I look among 8 crystals that contain titanium for one with a Debye temperature of 330.87 K, within 20.00 K. Each candidate is calculated separately with PET-OMat-S in UPET 0.3.1. Before starting, I list the mean nearest-neighbour distance of the candidates, which earlier calculations have already provided.

| candidate | mean nearest-neighbour distance (Å) |
|---|---|
| Li2ZrTi (Imma) | 2.917 |
| TiSiO4 (I-4m2) | 1.814 |
| ZrTi2CrC4 (C2/m) | 2.144 |
| Ti2Ni2SiGe (P2_1/m) | 2.420 |
| TiCoRu3Si10 (R3m) | 2.412 |
| TiPdPt2Si4 (Pm) | 2.482 |
| TiVC2 (P4/mmm) | 2.118 |
| TiAlN2 (P3m1) | 1.941 |

To pick candidates, I rely on what earlier results show for crystals that contain titanium: those with a larger mean nearest-neighbour distance mostly have a lower Debye temperature.

My first calculation is for TiSiO4, which gives 743.37 K.

I need a lower value, so I go to a crystal with a larger mean nearest-neighbour distance. For TiCoRu3Si10, with 2.412 Å, I get 415.45 K.

From a linear estimate through the last two results, I expect the target near a mean nearest-neighbour distance of 2.566 Å. The closest remaining candidate is TiPdPt2Si4, at 2.482 Å. It yields 318.22 K.

That fits 330.87 K within the tolerance, and the search ends after three runs.